Task: find the pressure that gives SrZrAl2O6 (R32) a lattice parameter c of 12.56 Å, within 0.02 Å. The answer comes from PBE calculations done in Quantum ESPRESSO 7.5. The available settings are 0, 3, 6 and 12 GPa, and no others can be run.

Starting at 0 GPa, the calculation gives 12.90 Å. The current result is too high, and pressure usually shortens the lattice parameters. The search therefore continues with 3 GPa, which gives 12.81 Å. By a linear estimate from the last two runs, the target lies at about 11.3 GPa. The next run uses the nearest setting, 12 GPa, and gives 12.57 Å. This is within the tolerance. The search is complete.